For PtO2 (Pnnm), the biaxial strain in the (001) plane is sought at which the in-plane stress equals 7.74 GPa to within 0.80 GPa. The calculations employ PBE and were run in CP2K 2026.2. It should be noted that results can be obtained only at -2.4, -1.2, +1.2 and +2.4 %.

The initial run was made at +1.2 % and produced 4.00 GPa.

Because more stretching needs more tensile stress, a value that is too low indicates which side of the range to pursue. The run at +2.4 % was chosen on that basis and yields 7.59 GPa.

The tolerance is met, and the search is accordingly closed.